For HgSe (rock salt), the pressure is to be found at which the density equals 10.169 g/cm³ to within 0.040 g/cm³. The question is answered by calculations with r2SCAN, using GPAW 26.7.0. No settings other than 0, 1.5, 3, 4.5 and 6 GPa were considered in the calculations.

A first run is made at 0 GPa. It gives 9.762 g/cm³. The next run used 3 GPa, which gave 10.166 g/cm³. This setting was chosen on the side indicated by physics, since pressure raises the density and the preceding value was too low. This value lies within the tolerance, so the search was concluded after two runs.